## Locating a chosen electron affinity within films with (110) faces

Which of 12 films with (110) faces has an electron affinity of 1.4 eV, within 0.1 eV? To answer this, I calculated the electron affinity of one candidate after another with HSE06@PBE in GPAW. I took the geometries from a prior relaxation with PBEsol.

The table below gives the band gap of every candidate, taken from earlier calculations.

```json
[
  {"candidate": "GaAlAs2(110)", "crystal structure": "Pmn2_1", "film": "10.8 Å", "band gap (eV)": 1.48},
  {"candidate": "KCl(110)", "crystal structure": "–", "film": "9 Å, K at the surface", "band gap (eV)": 5.69},
  {"candidate": "SnSeS(110)", "crystal structure": "Imma", "film": "8.0 Å", "band gap (eV)": 1.47},
  {"candidate": "NaC(110)", "crystal structure": "I4_1/acd", "film": "11.9 Å", "band gap (eV)": 4.42},
  {"candidate": "LiAlF4(110)", "crystal structure": "P-43m", "film": "8.8 Å", "band gap (eV)": 8.92},
  {"candidate": "HfC(110)", "crystal structure": "zinc blende", "film": "14.1 Å", "band gap (eV)": 0.87},
  {"candidate": "BPC2(110)", "crystal structure": "–", "film": "11 Å, B at the surface", "band gap (eV)": 0.81},
  {"candidate": "Na2HF(110)", "crystal structure": "P4/mmm", "film": "9.4 Å", "band gap (eV)": 4.52},
  {"candidate": "MgO(110)", "crystal structure": "–", "film": "7 Å, Mg at the surface", "band gap (eV)": 3.51},
  {"candidate": "Rb2Se3(110)", "crystal structure": "Cmc2_1", "film": "18.7 Å", "band gap (eV)": 1.60},
  {"candidate": "SnO2(110)", "crystal structure": "rutile", "film": "13.5 Å", "band gap (eV)": 2.30},
  {"candidate": "HfSnS4(110)", "crystal structure": "Imma", "film": "5.1 Å", "band gap (eV)": 2.12}
]
```

Among films with (110) faces, a larger band gap has mostly gone with a smaller electron affinity in earlier results, and I chose candidates accordingly.

1. The first candidate is BPC2(110), whose electron affinity comes out as 4.4 eV.
2. Since the result exceeds the target, the next candidate has a larger band gap. I took Na2HF(110) (4.52 eV) and obtained 0.7 eV.
3. Linearly, the last two results suggest a band gap of roughly 3.82 eV. The nearest remaining candidate, MgO(110) (3.51 eV), gives 2.4 eV.
4. From a linear estimate based on the last two results, the target corresponds to a band gap near 4.10 eV. The closest remaining candidate is NaC(110), with 4.42 eV. Its result is 1.5 eV.

The search therefore ends here, with this crystal as the one sought.